Among 12 films that contain oxygen, we search for an ionisation energy of 1.75 eV, with a tolerance of 0.10 eV. The ionisation energy is calculated for one candidate after another, with PBE+D3(BJ) in CP2K 2026.2. The crystal structures were relaxed with PBE before these calculations. Earlier calculations give the band gap for each candidate. They are listed in the table below.

| candidate | crystal structure | film | band gap (eV) |
|---|---|---|---|
| KBrO3(11-20) | R3m | 6.0 Å | 4.576 |
| BaMgC2O6(11-20) | R-3m | 10.2 Å | 3.838 |
| ZnCdO2(11-20) | R3m | 3.4 Å | 1.560 |
| Mg3ZnO4(010) | C2/m | 4.5 Å | 0.470 |
| MgGeO3(001) | C2/c | 5.1 Å | 2.602 |
| K2O(0001) | P-3 | 18.1 Å | 0.752 |
| SnSiO4(100) | P2_1 | 13.9 Å | 2.599 |
| LiAlO2(11-20) | R-3m | 4.2 Å | 2.490 |
| KSbO3(11-20) | R-3 | 8.2 Å | 2.077 |
| AlInO3(11-20) | R3c | 7.8 Å | 1.667 |
| AlGaO3(11-20) | R-3 | 4.9 Å | 1.944 |
| CsLiTeO4(100) | I-4 | 9.1 Å | 2.673 |

Among films that contain oxygen, a larger band gap mostly goes with a higher ionisation energy. This is known from earlier results. It guided my choice. For SnSiO4(100), the first candidate, we get 8.05 eV. The value is too high, so the next crystal needs a smaller band gap. We try K2O(0001) (0.752 eV) and get 1.81 eV. The value is close enough to 1.75 eV. This crystal is the answer.